**Finding the share of Sc replaced by Li that gives Sc (fcc) a specified density**

This problem asks for the share of Sc replaced by Li that brings the density of Sc (fcc) to 1.008 g/cm³, within 0.100 g/cm³. Each run is a PBEsol calculation in Quantum ESPRESSO. Only the settings 0, 25, 50, 75 and 100 % are available for the runs.

The search begins at 75 %, where the result is 1.305 g/cm³.

This value is too high. Since a single run does not show in which direction to move, a second run is made at 25 %. It gives 2.630 g/cm³.

The last step took the result further from the target, so the search turns to 100 %, on the other side. It gives 0.571 g/cm³.

Since 75 % and 100 % are adjacent settings whose results enclose the target of 1.008 g/cm³, and neither lies within the tolerance, no suitable setting exists. The best available is 75 %, giving 1.305 g/cm³. A linear estimate between the two results puts the target at about 85 %.